Calculations with PBEsol in VASP are used to answer one question: at which biaxial strain in the (110) plane does Ca6SiSnO2 (P4/mmm) reach an in-plane stress of 1.530 GPa, within 0.300 GPa? Not every setting can be computed. The runs are limited to -2.4, -1.2, +1.2 and +2.4 %.

The search begins at -2.4 %, and this run gives -3.923 GPa. Here the result is too low. Since more stretching needs more tensile stress, we can tell where to look rather than guess. The next run uses +1.2 %, and it yields 1.583 GPa. The result lies within the tolerance, so no further runs are needed. Between the runs, an interpolation places exactly 1.530 GPa at about +1.17 %.